**Sc2AlInN4 (Imma): finding the pressure that gives the wanted band gap**

Goal: a band gap of 0.59 eV for Sc2AlInN4 (Imma), within 0.01 eV, by adjusting the pressure. Calculations: PBEsol, VASP 6.6.1. The only settings available for runs are 0, 3, 6 and 9 GPa.

First run: 0 GPa, result 0.63 eV. Since the starting setting was already an extreme one and the result was too high, I could only move in one direction. The next run, with 6 GPa, gives 0.55 eV. A straight line through the last two runs reaches the target at about 3.0 GPa. The nearest setting available is 3 GPa, which gives 0.59 eV. That is within the tolerance, so the search ends here.

All runs mentioned so far, in the order I made them:

| pressure (GPa) | band gap (eV) |
|---|---|
| 0 | 0.63 |
| 6 | 0.55 |
| 3 | 0.59 |